This entry looks for the strain along [111] under uniaxial stress at which Li3Sb (Fm-3m) has a mean nearest-neighbour distance of 2.807 Å, within 0.003 Å. The runs use r2SCAN in VASP 6.6.1. No setting other than -2.25, -1.5, -0.75 and 0 % is open for a run.

The first calculation is done at 0 %. It gives 2.828 Å. The value so far is too high. It is known that stretching a crystal usually moves its atoms apart. The next setting is therefore −1.5 %. It gives 2.785 Å. By a straight line through the last two results, the target lies at about −0.73 %. −0.75 % is the nearest setting that can be used. It gives 2.806 Å. The search ends here, after three runs. The result is within the tolerance.